The question is which biaxial strain in the (001) plane brings the mean nearest-neighbour distance of KTaO3 (cubic perovskite) to 2.1329 Å, within 0.0020 Å. It is answered by PBE calculations carried out with VASP. Runs are available at -3, -2, -1 and 0 % and at no intermediate or further settings.

Starting at 0 %, the calculated value is 2.1810 Å. It is known that stretching a crystal usually moves its atoms apart. With the current value too high, this points to -1 % as the next setting. The run gave 2.1647 Å. Drawing a straight line through the last two points puts the target near -3.0 %. The run at -3 %, the nearest available setting, gives 2.1324 Å. This is sufficiently close to the target of 2.1329 Å, so the search ends after three runs.